Goal: a strain normal to the plane of 2.37 % for Zn4S3O (Cm), within 0.20 %, by tuning the biaxial strain in the (010) plane. Calculations: PBEsol in GPAW 26.7.0. The settings open to me are -2.4, -1.2, +1.2 and +2.4 %, and nothing else.

First setting tried: +2.4 %. Result: -1.99 %. Result is too low. From physics, a crystal that is stretched in a plane usually gets thinner across it. Next I ran -1.2 %, and it gave 1.15 %. A straight line through the last two runs reaches the target at about -2.6 %. The nearest setting available is -2.4 %, which gives 2.41 %. That matches 2.37 % within tolerance. Done.